I wanted one of 10 crystals that contain lutetium with a band gap of 1.71 eV, within 0.20 eV. The candidates were calculated one by one with PBE in FLEUR MaX-R8.1. The structures themselves come from an earlier relaxation with PBEsol, not with the method used here.

Known mean atomic mass for all candidates:

```
candidate              mean atomic mass (u)
LuF3 (P-3c1)                          57.99
LuCdSn (half-Heusler)                135.36
Lu3InN4 (P4/mmm)                      86.97
LuGa2BiO6 (P-3m1)                     61.94
LuGaAsP (Pmm2)                        87.65
LuRu2Si2 (I4/mmm)                     86.66
LaLuAl2O6 (R32)                       46.38
LuAlO3 (P6_3/mmc)                     49.99
LuAlO3 (R-3c)                         49.99
LuSe (rock salt)                     126.97
```

Looking at earlier results for crystals that contain lutetium, those with a higher mean atomic mass tend to have a smaller band gap. I used that to pick candidates. Starting with Lu3InN4, the calculated band gap is 0.19 eV. That's too low, so next is a crystal with a lower mean atomic mass: LuF3, at 57.99 u. It gives 8.15 eV. The linear estimate from the last two results is a mean atomic mass of about 81.44 u. LuRu2Si2 comes closest among those left, with 86.66 u, and gives 0.00 eV. The value falls short, so the search moves to a lower mean atomic mass. LuGa2BiO6, with 61.94 u, comes out at 1.73 eV. This crystal fits 1.71 eV, which means the search is over after four runs.